Finding the strain along [1-100] under uniaxial stress that gives Mg4H2O5 (P-3m1) a target band gap

This section finds the strain along [1-100] under uniaxial stress that gives Mg4H2O5 (P-3m1) a band gap of 4.455 eV. The tolerance is 0.006 eV. PBE+D3(BJ) calculations in VASP are used. Only the settings 0, +0.5, +1 and +1.5 % can be used.

First run: 0 %, giving 4.471 eV. The search started at an end of the range. That result is too high. The remaining settings all lie on one side. We run +1 % next and obtain 4.409 eV. The target is bracketed by 0 % and +1 %. A run at +0.5 %, in between, gives 4.440 eV. Between 0 % and +0.5 % there is no further setting to try. Their results enclose 4.455 eV, yet neither is within the tolerance. The closer one is +0.5 %, at 4.440 eV. A linear estimate places the target near +0.26 %.

The following table gives every run in sequence.

```
strain (%)  band gap (eV)
0                   4.471
1                   4.409
0.5                 4.440
```